For Nb (bcc), we are looking for the share of Nb replaced by Ba that gives a lattice parameter a of 3.301 Å within 0.004 Å. Each run is an r2SCAN+SOC calculation in the unnamed plane-wave code. The available settings are 0, 3.12, 6.25 and 12.5 %, and nothing in between can be run.

The first run, at 12.5 %, gives 3.373 Å. A value that is too high from the very end of the range narrows things down to one side. Our next run therefore used 6.25 %, and it returned 3.344 Å. Right direction, not far enough yet. Going on to 3.12 %, we get 3.324 Å. Since the last step was in the right direction but too short, we pushed on to 0 %, which gives 3.303 Å. That is within the tolerance, so the search ends here after four runs.